At what biaxial strain in the (001) plane does the mean nearest-neighbour distance of BaYFeCuO5 (P4mm) come to 2.070 Å within 0.001 Å? I determined this with PBE calculations in Quantum ESPRESSO 7.5. The available runs cover -1.5, -1, -0.5 and 0 % and nothing in between.

I start at 0 % and get 2.083 Å. At this point the value was too high, and it is known that stretching a crystal usually moves its atoms apart. Following that, I tried −1 %, which gave 2.070 Å. This lies close enough to the target of 2.070 Å, and I stopped after two runs.